The question was at which shear strain between [001] and [100] the band gap of Ba2CaTi3O9 (Cmmm) came to 1.708 eV, within 0.004 eV. This was answered by AM05 calculations in SIESTA. The crystal structures had been relaxed with PBEsol before these calculations. Settings available for the runs: 0, +1.2, +2.4 and +3.6 %. Nothing in between could be run.

The series began at 0 %, with a result of 1.754 eV. The result of the first run, made at an end of the range of settings, was too high. That left only the settings on one side. +1.2 % was tried next and gave 1.734 eV. The last two results, joined by a straight line, put the target near +2.8 %. The next run was at +2.4 %, the closest available, and gave 1.706 eV. With 1.706 eV at +2.4 %, the target was met. Search complete after three runs.

The full list of runs, in order of execution, is given below.

```
strain (%)  band gap (eV)
0                   1.754
1.2                 1.734
2.4                 1.706
```